The band gap of Ba2ZrSnO6 (Fm-3m) as a function of biaxial strain in the (001) plane

Using PBE in VASP 6.6.1, we search for the biaxial strain in the (001) plane that gives Ba2ZrSnO6 (Fm-3m) a band gap of 3.5 eV, within 0.1 eV. The settings available for the runs were -1, 0, +1 and +2 %, and no others.

We start at 0 %, which gives 3.7 eV. Since the value is too high and one run leaves the direction open, we add a run at +1 %, giving 3.5 eV. That is close enough to the target of 3.5 eV, and the search stops after two runs.